# Pressure required for a specified change in volume per atom in La2YTaO7 (Cmmm)

The task is to determine the pressure that brings the change in volume per atom of La2YTaO7 (Cmmm) to -3.22 % within 0.20 %. All runs use PBEsol in VASP. The accessible settings are limited to 2.5, 5, 7.5 and 10 GPa.

The search starts at 2.5 GPa, which gives -1.75 %.

The extreme setting used first gave a value above the target, so the search continues on one side only, with 5 GPa. The result is -3.35 %.

This satisfies the tolerance, so no further runs are needed. Total: two runs.